# Locating a crystal with a chosen band gap among crystals that contain fluorine

Among 13 crystals that contain fluorine, we look for one with a band gap of 1.47 eV, within 0.30 eV, calculating the band gap with PW91 in FLEUR MaX-R8.1 for one candidate at a time. Before the calculations reported here, each structure was relaxed with PBE. Below, the candidates are listed together with their known mean atomic mass.

| candidate | structure | mean atomic mass (u) |
|---|---|---|
| CdPbF4 | P4/mmm | 65.9 |
| CsAuF2 | R-3m | 92.0 |
| Na2BrF | Pmmn | 36.2 |
| LiSbF4 | R-3m | 34.1 |
| K2SiF6 | Fm-3m | 24.5 |
| SrF2 | fluorite | 41.9 |
| CsPbF3 | cubic perovskite | 79.4 |
| CsNaF2 | R-3m | 48.5 |
| CsKF2 | R-3m | 52.5 |
| RbZnF3 | cubic perovskite | 41.6 |
| LiAlF4 | R-3m | 18.3 |
| LiScF4 | R-3m | 21.3 |
| CsCuF2 | R-3m | 58.6 |

We are guided by earlier results for crystals that contain fluorine, in which a higher mean atomic mass mostly came with a smaller band gap.

First in line is CsNaF2. Its band gap is 5.53 eV. To bring the result down, we pick a crystal with a higher mean atomic mass, namely CsAuF2 (92.0 u), and obtain 0.38 eV. Drawing a straight line through the last two points, we expect the target at a mean atomic mass of roughly 82.8 u. CsPbF3, at 79.4 u, is the nearest of those remaining and gives 2.97 eV. In short, the search comes up empty. Judging by the results so far and the rule we followed, the wanted crystal should have a mean atomic mass between 79.4 u and 92.0 u, but the candidates not yet computed all lie outside this range. The closest value we obtained was 0.38 eV, for CsAuF2.